# Candidate search by density across crystals that contain phosphorus

Question: which of 10 crystals that contain phosphorus has a density of 4.5 g/cm³, within 0.2 g/cm³? The density is calculated for one candidate at a time with CHGNet 0.3.0 in the chgnet package.

Each candidate's mean atomic mass is available beforehand, as listed here.

| candidate | structure | mean atomic mass (u) |
|---|---|---|
| Li3P | P6_3/mmc | 12.9 |
| Al2GaP3 | Cm | 36.1 |
| Al8Ga2Sb5AsP4 | C2 | 58.1 |
| AlGa3P4 | P-43m | 45.0 |
| ErP | rock salt | 99.1 |
| In2AsP | P-4m2 | 83.9 |
| LaCuPO | P4/nmm | 62.4 |
| MgSiP2 | I-42d | 28.6 |
| CeRuPO | P4/nmm | 72.0 |
| Ni2PF | R-3m | 41.8 |

As earlier results for crystals that contain phosphorus show, a higher mean atomic mass usually means a higher density. Candidates are chosen with this in mind. A first calculation for Al2GaP3 returns 2.9 g/cm³. Too low. Moving to a higher mean atomic mass, the next candidate is Al8Ga2Sb5AsP4 (58.1 u), which gives 3.9 g/cm³. The next choice follows a straight line through the last two results, which reaches the target at a mean atomic mass near 71.3 u. Nearest remaining is CeRuPO (72.0 u), with 7.5 g/cm³. On a linear estimate, the target corresponds to a mean atomic mass of about 60.4 u. Running LaCuPO, the closest remaining candidate at 62.4 u, gives 6.1 g/cm³. Search status: closed without a match. Based on the results so far and the rule guiding the search, the wanted crystal should have a mean atomic mass between 58.1 u and 62.4 u. None of the untried candidates falls in that range. The closest result was that of Al8Ga2Sb5AsP4, at 3.9 g/cm³.